### Al3InO6 (R3): adjusting share of Al replaced by Ga to reach a wanted density

We want to find the share of Al replaced by Ga at which Al3InO6 (R3) has a density of 5.0 g/cm³, within 0.1 g/cm³. The runs are done with PBE, using VASP 6.6.1. It is worth stating the constraint explicitly: the only settings available for runs are 0, 33.3, 66.7 and 100 %.

We begin at 100 % and obtain 6.4 g/cm³. With the first run at one end of the range and its value too high, there is only one direction left to search. 33.3 % comes next and yields 5.5 g/cm³. The step helped but fell short, so we push on to 0 %, which yields 5.0 g/cm³. That lies within the tolerance of the target, so the search ends here.